This section seeks, among 9 sheets that contain silicon, one whose band gap is 1.78 eV within 0.09 eV. Each candidate is calculated in turn with r2SCAN in VASP 6.6.1. From earlier calculations, the mean nearest-neighbour distance is available for every candidate. These values appear in the table that follows.

\begin{tabular}{lr}
\hline
candidate & mean nearest-neighbour distance (Å) \\
\hline
InSiS3 & 2.2439 \\
Zn3SiPb2Cl18 & 2.3993 \\
In2Si2TeS5 & 2.2777 \\
In2Si2Te5S & 2.4697 \\
SiSnTe & 2.8951 \\
Hg3SiPb2Cl18 & 2.4751 \\
ZnSiCl6 & 2.2519 \\
MgSi12 & 2.2990 \\
Cd3SiPb2Cl18 & 2.4692 \\
\hline
\end{tabular}

Within sheets that contain silicon, earlier results show that the band gap is mostly smaller where the mean nearest-neighbour distance is larger. This tendency guides the selection.

A first calculation for ZnSiCl6 yields 4.41 eV. To bring the value down, the next candidate is Hg3SiPb2Cl18, whose mean nearest-neighbour distance is larger at 2.4751 Å. The result is 1.65 eV. A straight line through the last two results puts the target at a mean nearest-neighbour distance of about 2.4646 Å. Of the candidates left, Cd3SiPb2Cl18 comes nearest at 2.4692 Å, and it gives 1.83 eV. Here the tolerance is met, and this crystal is the one that was looked for.